# In-plane stress of ScAuGe (P6_3mc) as a function of biaxial strain in the (0001) plane

Calculations with PBE in CP2K 2026.2 are carried out at several settings of biaxial strain in the (0001) plane in order to determine where the in-plane stress of ScAuGe (P6_3mc) reaches 2.510 GPa, within 0.200 GPa. The set of admissible settings is restricted to -1, -0.5, +0.5 and +1 %.

A first calculation is carried out at -0.5 %. It gives -1.247 GPa.

At this stage the result is too low. It is known that more stretching needs more tensile stress. The search therefore moves to +1 %, where the calculated value is 2.372 GPa.

This result is within the tolerance, and the search ends after two runs.